Among 12 crystals of space group P3m1, we seek one with a volume per atom of 12.891 Å³ within 0.800 Å³. The calculations use PW91 as implemented in GPAW, one candidate at a time. Each candidate is listed with its known mean atomic mass.

| candidate | mean atomic mass (u) |
|---|---|
| InAgAuSb | 135.4 |
| Hg4TeSeS2 | 134.1 |
| AlCuAg | 66.1 |
| GaInN2 | 53.1 |
| YAlO3 | 32.8 |
| GaAlN2 | 31.2 |
| Si2Sn | 58.3 |
| GaInP2 | 61.6 |
| Si2SnC5 | 29.4 |
| GaInAs2 | 83.6 |
| InAuPdSb | 135.0 |
| GaInSb2 | 107.0 |

The choice of candidates follows a trend in earlier results for crystals of space group P3m1. There, a higher mean atomic mass mostly comes with a larger volume per atom. Si2Sn is calculated first. The result is 25.204 Å³. The value lies above the target, so we move to a lower mean atomic mass. Si2SnC5 has 29.4 u and gives 11.083 Å³. The last two results define a straight line. It meets the target at a mean atomic mass of roughly 33.1 u. We take YAlO3 (32.8 u), the nearest candidate left, and obtain 12.531 Å³. The search is complete after three runs, as this crystal meets the target within the tolerance.